The search concerns 12 crystals that contain aluminium, of which one with a band gap of 6.9 eV (within 0.2 eV) is wanted. Each band gap is calculated separately with PBE0@PBE in GPAW. The geometries were taken from an earlier relaxation with PBE.

Known values of the mean atomic mass are given for all candidates in the following table.

| candidate | mean atomic mass (u) |
|---|---|
| LaYAl2O6 (R32) | 37.78 |
| GaAlP2 (R3m) | 39.66 |
| SrZrAl2O6 (R32) | 32.88 |
| YAlO3 (P6_3/mmc) | 32.78 |
| LiHf2AlO6 (Pmm2) | 48.69 |
| Al3GaIn2P6 (Cm) | 47.18 |
| GaAl3N4 (Pm) | 25.84 |
| MgZnAl4O8 (F-43m) | 23.26 |
| Al3InO6 (R3) | 29.18 |
| Rb2Al2Sb2O7 (P-3m1) | 44.65 |
| AlGa5As3P3 (Pm) | 57.77 |
| Al2Cd3SnO8 (Cm) | 45.56 |

Earlier results for crystals that contain aluminium show that a higher mean atomic mass mostly goes with a smaller band gap. This is used to guide the choice.

A band gap of 5.9 eV is obtained for the first candidate, Al3InO6. The result falls short of the target, and a candidate with a lower mean atomic mass is therefore chosen, namely MgZnAl4O8 (23.26 u). It yields 6.9 eV. This crystal is therefore the one sought, and the search is ended.